At what biaxial strain in the (0001) plane does the volume per atom of Al8Te4Se3S (P3m1) reach 26.01 Å³, within 0.07 Å³? Calculations with r2SCAN+D3(BJ) in VASP are used to answer this. Runs can be performed only at -3.6, -2.4, -1.2 and 0 %.

Starting at 0 %, one obtains 27.50 Å³. The value so far is too high. Since stretching a crystal usually gives it more volume, the next setting is −1.2 %, which gives 27.02 Å³.

A straight line through the last two runs reaches the target at about −3.7 %. The nearest available setting, −3.6 %, gives 26.05 Å³. With 26.05 Å³ at −3.6 %, the result is within tolerance, and the search ends after three runs.

The complete sequence of runs is tabulated below.

| strain (%) | volume per atom (Å³) |
|---|---|
| 0 | 27.50 |
| −1.2 | 27.02 |
| −3.6 | 26.05 |